The task is to find, among 13 films that contain silicon, one with an ionisation energy of 5.565 eV to within 0.200 eV. Candidates are calculated one by one with PBEsol in VASP 6.6.1. The mean nearest-neighbour distance of each candidate is known from earlier calculations and is listed below.

```
candidate      crystal structure                   film  mean nearest-neighbour distance (Å)
SiO2(100)                 rutile                  8.4 Å                               1.7367
CdSiP2(11-20)                  –  8 Å, P at the surface                               2.2720
Si2N2O(110)               Cmc2_1                 14.1 Å                               1.6606
IrSi(001)                  P2_13                  4.7 Å                               2.3950
Si2GeN4(010)              P2_1/m                  4.4 Å                               1.6999
MgSiN2(010)               Pna2_1                 16.2 Å                               1.8063
ZrPtSi(110)         half-Heusler                 10.7 Å                               2.5483
SrCaSi(001)                 Pnma                 13.5 Å                               3.0315
SiCO4(110)                C222_1                 13.3 Å                               1.3966
ZnSiP2(110)                I-42d                  9.5 Å                               2.2481
SnSiO4(100)                  I-4                  7.9 Å                               1.6844
Si2SO3(0001)                   –  7 Å, S at the surface                               1.6725
SiGeO4(001)               P2_1/c                  4.7 Å                               1.6562
```

Within films that contain silicon, earlier work shows that a lower ionisation energy is mostly found together with a larger mean nearest-neighbour distance, and candidates are chosen accordingly. The first calculation, for Si2SO3(0001), yields 7.140 eV. The value lies above the target, so ZnSiP2(110), whose mean nearest-neighbour distance of 2.2481 Å is larger, is calculated next, giving 5.552 eV. That result is within the tolerance, and this crystal is therefore the one sought.